Among 13 crystals of space group Pmm2 that contain tin, one is sought with a maximum zone-centre phonon frequency without LO shift of 142.6 cm⁻¹, within 20.0 cm⁻¹. Since each maximum zone-centre phonon frequency without LO shift must be calculated with PBE in the unnamed code, the candidates are taken one by one. Each candidate's mean atomic mass is available beforehand and is shown in the table.

```
candidate  mean atomic mass (u)
SrSn2PbO6                    63
TaGeSnC                      96
ZrTiSn2O6                    47
TiSnPb2O6                    68
VSnPbC                       97
SrCaSn2O6                    46
Ca2TiSnO6                    34
Sr2TiSnO6                    44
Ba2TiSnO6                    54
Si7Sn                        39
GeSnPbC                     103
CuAg5Sn2                    105
Ag5AuSn2                    122
```

In earlier results for crystals of space group Pmm2 that contain tin, the mean atomic mass and the maximum zone-centre phonon frequency without LO shift mostly move in opposite directions: a higher mean atomic mass goes with a lower maximum zone-centre phonon frequency without LO shift. This is used to select the next candidate.

The first candidate is GeSnPbC, and its maximum zone-centre phonon frequency without LO shift comes out as 511.6 cm⁻¹. This is too high, so a crystal with a higher mean atomic mass is chosen next: Ag5AuSn2, with a mean atomic mass of 122 u. It gives 142.7 cm⁻¹. With this value the target of 142.6 cm⁻¹ is met within the tolerance, and this crystal is taken as the one sought.